Which of the crystals that contain lead has the wanted effective electron mass: work so far

Using PBE in VASP, we calculate the effective electron mass of 12 crystals that contain lead one at a time until we find one at 0.676 mₑ, within 0.030 mₑ. Earlier calculations already give the band gap for every candidate. These values are collected here.

| candidate | structure | band gap (eV) |
|---|---|---|
| ZrHfSn2Pb4O12 | Amm2 | 2.2 |
| PbTiO3 | Amm2 | 2.2 |
| CsPbICl2 | Pmmm | 2.7 |
| BaZr2PbO6 | Amm2 | 3.4 |
| Zr2SnPb3O9 | Amm2 | 2.8 |
| HfSi2PbO8 | I-4m2 | 1.1 |
| BaSn2PbO6 | Pmm2 | 0.6 |
| Mg2Pb3SeS4 | R3m | 0.6 |
| Hf2TiPb3O9 | Cm | 2.8 |
| Ta2PbO6 | R3 | 3.0 |
| Ca2TiPbO6 | Fm-3m | 1.9 |
| Zn2Pb2TeS3 | P3m1 | 0.9 |

A useful guide comes from earlier results for crystals that contain lead: where the band gap is larger, the effective electron mass is mostly larger as well. A first run for Ta2PbO6 yields 1.160 mₑ. The target lies lower, so we went to a crystal with a smaller band gap: Ca2TiPbO6, at 1.9 eV, which gives 0.378 mₑ. Since the value is too low, we picked CsPbICl2, which has a larger band gap of 2.7 eV. The result is 0.671 mₑ. This time the result is within the tolerance: CsPbICl2 has 0.671 mₑ, found after three runs.